## Effective electron mass of LaClO (P4/nmm) as a function of pressure

Target: an effective electron mass of 0.662 mₑ (within 0.004 mₑ) for LaClO (P4/nmm). The pressure is varied and each setting is calculated with PBEsol in FLEUR. The answer is limited to the computed settings, which are 0, 1.5, 3 and 4.5 GPa.

First run: 0 GPa, giving 0.723 mₑ.
Because the first run, at the end of the range, gave too high a value, all remaining candidates lie on one side. The next is 1.5 GPa, with a result of 0.689 mₑ.
The last two results, joined by a straight line, point to about 2.7 GPa. At 3 GPa, the nearest setting, the result is 0.659 mₑ.
With this run the target of 0.662 mₑ is reached within the tolerance, after three runs in all.